For FeBO3 (R-3c), we ask which strain along [0001] under uniaxial stress gives a volume per atom of 8.96 Å³, with a tolerance of 0.01 Å³, and answer it with PBEsol runs in VASP 6.6.1. Runs can be performed at -0.8, 0, +0.8 and +1.6 %, but not at any intermediate setting.

Starting at 0 %, we obtain 8.92 Å³.

So far the value is too low. We know that stretching a crystal usually gives it more volume, so the search continues with +0.8 % and obtains 8.96 Å³.

That result meets the target of 8.96 Å³ within the tolerance, and we stop after two runs.